Which of 8 crystals of space group P-62m has a density of states near the Fermi level within 0.010 states/eV per atom of 0.473 states/eV per atom? Candidates are calculated one by one with WC in SIESTA 5.4.2.

The mean nearest-neighbour distance of each candidate is known from earlier calculations and is listed below.

| candidate | mean nearest-neighbour distance (Å) |
|---|---|
| YInPt | 2.86 |
| La3TiO6 | 2.13 |
| Sc3TiO6 | 1.95 |
| NbMnSi | 2.45 |
| YGaPt | 2.76 |
| Y3TiO6 | 2.05 |
| NbReSi | 2.53 |
| Ni2Si | 2.34 |

Among crystals of space group P-62m, a larger mean nearest-neighbour distance has mostly gone with a higher density of states near the Fermi level in earlier results. The choice of candidates follows this trend.

For the first candidate, NbReSi, the density of states near the Fermi level comes out as 0.699 states/eV per atom. Above target. Next is Sc3TiO6, chosen for its smaller mean nearest-neighbour distance (1.95 Å), with the result 0.478 states/eV per atom. This crystal is the one that was looked for, and the search ends here.